This study addressed the biaxial strain in the (0001) plane required for a volume per atom of 11.195 Å³ in Sc5Ga2N7 (R-3m), within 0.010 Å³. The volume per atom was calculated with PBE using VASP. Only the settings 0, +0.5, +1 and +1.5 % were available for the calculations.

The search began at 0 %, which gave 11.027 Å³. The next step followed from the fact that stretching a crystal usually gives it more volume. Given that the value so far was too low, +1 % was evaluated and produced 11.199 Å³.

This met the target of 11.195 Å³ within the tolerance, completing the search after two runs. Interpolated between the runs, the value of 11.195 Å³ corresponded to a setting of about +0.977 %.